Search over pressure for a target lattice parameter a in ZnHgS2 (P3m1)

We want to know the pressure at which ZnHgS2 (P3m1) has a lattice parameter a of 3.87 Å, to within 0.01 Å. The runs below were done with PBEsol in Quantum ESPRESSO. Calculations are available only at the following settings: 0, 1, 2 and 3 GPa.

At 0 GPa, the first run gives 3.94 Å. At this point the result is too high. It is known that pressure usually shortens the lattice parameters. The search therefore continues with 1 GPa, and the value becomes 3.92 Å. Drawing a straight line through the last two results, we expect the target at about 3.5 GPa. The run at 3 GPa, the nearest setting we can use, gives 3.88 Å. Since this is within the tolerance, the search is complete.